Which share of Ge replaced by Si gives Ge (P4_32_12) the mean nearest-neighbour distance we want?

The task is to find the share of Ge replaced by Si at which Ge (P4_32_12) has a mean nearest-neighbour distance of 2.4854 Å, within 0.0060 Å. I use PBEsol in the unnamed plane-wave code for the calculations. For this exercise, runs are possible at 0, 33.3, 50, 75 and 100 % only.

I begin with 33.3 %, which yields 2.4266 Å. The result falls short of the target, and a single run gives no direction. I therefore try 75 %, which yields 2.3852 Å. I went in the wrong direction. The next run is at 0 %, on the other side, and it yields 2.4857 Å. The result lies within the tolerance, so I am done after three runs. An interpolation between the runs gives about 0.2 % for exactly 2.4854 Å.